Finding the pressure that gives Si4Ge5Sn2C (Cm) a target lattice parameter b

The lattice parameter b of Si4Ge5Sn2C (Cm) depends on the pressure, and the task is to find the setting at which it equals 3.819 Å within 0.005 Å. All calculations use r2SCAN in VASP. The calculations are possible at the settings 0, 2, 4 and 6 GPa and at no others.

The initial run is made at 0 GPa and gives 3.881 Å. So far the value is too high. Since pressure usually shortens the lattice parameters, the next setting should lie on the side that corrects this, and 4 GPa was chosen. It gave 3.816 Å. This result lies close enough to the target, so no further runs are needed. By interpolation between the calculated results, exactly 3.819 Å would correspond to a setting of about 3.82 GPa.